Target: density of WO3 (ReO3 type) at 6.761 g/cm³ ± 0.100 g/cm³. Variable: share of W replaced by Mo. Method PBE, program SIESTA 5.4.2. Runs are available only at 0, 33.3, 66.7 and 100 %.

The first calculation, at 66.7 %, gives 5.120 g/cm³.

To see which way to go from a value that is too low, run at 33.3 %. It gives 5.972 g/cm³.

A line through the last two results gives about 2 %. Nearest setting is 0 %, result 6.821 g/cm³.

That meets the tolerance. No further runs needed.